Among 10 crystals that contain silicon, we searched for one with a band gap of 1.27 eV, within 0.08 eV, calculating the band gap with LDA in CP2K for one candidate at a time. For each candidate, the mean nearest-neighbour distance had been obtained in earlier calculations. These values are shown below.

```json
[
  {"candidate": "Ti4AlSiC2 (P-6m2)", "mean nearest-neighbour distance (Å)": 2.241},
  {"candidate": "TiSiGe (C2/c)", "mean nearest-neighbour distance (Å)": 2.538},
  {"candidate": "TiSiC2 (P6_3mc)", "mean nearest-neighbour distance (Å)": 1.912},
  {"candidate": "Ti2SiPbO8 (P3m1)", "mean nearest-neighbour distance (Å)": 1.724},
  {"candidate": "Si3Ge (P2/m)", "mean nearest-neighbour distance (Å)": 2.340},
  {"candidate": "Si6O (P-31m)", "mean nearest-neighbour distance (Å)": 2.233},
  {"candidate": "Zr3Si3N8 (Pm)", "mean nearest-neighbour distance (Å)": 1.811},
  {"candidate": "ZrSiGeSnO8 (Imm2)", "mean nearest-neighbour distance (Å)": 1.846},
  {"candidate": "TiSiC2 (R3m)", "mean nearest-neighbour distance (Å)": 1.911},
  {"candidate": "NiSi (Pnma)", "mean nearest-neighbour distance (Å)": 2.238}
]
```

For crystals that contain silicon, earlier results indicated that the band gap was mostly smaller when the mean nearest-neighbour distance was larger. The choice of candidates followed this trend.

First, 2.16 eV was obtained for Ti2SiPbO8.

The result exceeded the target, so a candidate with a larger mean nearest-neighbour distance was calculated next. For TiSiC2 (P6_3mc), with 1.912 Å, the result was 1.10 eV.

A linear estimate from the last two results indicated a mean nearest-neighbour distance of about 1.882 Å. The nearest remaining candidate, TiSiC2 (R3m) (1.911 Å), yielded 1.22 eV.

The result met the target of 1.27 eV within the tolerance, and this crystal was taken as the one sought.